# Search of crystals that contain tin for a given formation energy

This search looks for a crystal among 12 crystals that contain tin whose formation energy comes to 1.728 eV/atom, to within 0.030 eV/atom. Each is calculated in turn with mBEEF in VASP.

Known mean atomic mass for each candidate:

| candidate | structure | mean atomic mass (u) |
|---|---|---|
| Pd3Sn7 | Im-3m | 115.02 |
| Si5SnN8 | Pm | 26.51 |
| Nb6AlSn | Pm-3 | 87.89 |
| SnS2 | Fd-3m | 60.94 |
| TaSn | zinc blende | 149.83 |
| Sn2PbS3 | P-3m1 | 90.13 |
| Cd2SiSnP4 | I-4 | 61.94 |
| Al2SnPbO6 | P4/mmm | 47.59 |
| Sn4TeSe3 | Cmmm | 104.92 |
| Sn2SeS3 | R-3m | 68.76 |
| HfTi5Sn4 | P4/m | 89.27 |
| Be2GeSnAs4 | I-4 | 63.63 |

Earlier results for crystals that contain tin show that a higher mean atomic mass mostly comes with a higher formation energy. This guides the choice of candidate.

First candidate: Pd3Sn7. Formation energy: −0.309 eV/atom.

The result is below target, so TaSn, with a higher mean atomic mass of 149.83 u, is next. It gives 1.709 eV/atom.

This crystal is the one the search was looking for.